Finding the biaxial strain in the (100) plane that gives GaAlN2 (Cm) a desired density

We ask at which biaxial strain in the (100) plane the density of GaAlN2 (Cm) reaches 4.63 g/cm³, within 0.01 g/cm³, and answer this with PBEsol calculations in VASP. Runs are available at -2, -1, 0, +1 and +2 % and at no other settings.

Beginning at −1 %, we find 4.80 g/cm³. The value so far is too high. Since stretching a crystal usually lowers its density, the next run moved to +1 %, which gave 4.69 g/cm³. The linear estimate based on the last two runs is about +2.1 %. Running at +2 %, the nearest setting on offer, gives 4.63 g/cm³. This is close enough to 4.63 g/cm³ to satisfy the tolerance, and the search stops at this point.

All of the runs described above are summarised in the following table, in chronological order.

| strain (%) | density (g/cm³) |
|---|---|
| −1 | 4.80 |
| 1 | 4.69 |
| 2 | 4.63 |